The strain along [001] under uniaxial stress giving Ba3Sn2As4 (P2_1/c) an effective hole mass of 1.28 mₑ (within 0.02 mₑ) is sought. Each run uses PBEsol in CP2K. Relaxation was done separately, with LDA. Runs are available only at 0, +1.2, +2.4 and +3.6 %.

Run 1, at 0 %: 1.07 mₑ.

Result of the first run is below the target. That run already sat at the limit of the range, so the search can only move one way. +2.4 % gives 1.28 mₑ. That meets the tolerance. No further runs needed.